# Choosing the biaxial strain in the (0001) plane for a target mean nearest-neighbour distance in PtSe2 (CdI2 type)

For PtSe2 (CdI2 type), we search for the biaxial strain in the (0001) plane that gives a mean nearest-neighbour distance of 2.525 Å, with a tolerance of 0.002 Å. The calculations use PBE+D3(BJ) in VASP. The available settings are -1.2, 0, +1.2 and +2.4 %. Nothing in between can be computed.

Starting at -1.2 %, we obtain 2.517 Å. It helps to remember that stretching a crystal usually moves its atoms apart. Our value is too low, so 0 % is the next setting on the right side, and it gives 2.526 Å. That is close enough to 2.525 Å, and the search ends after two runs.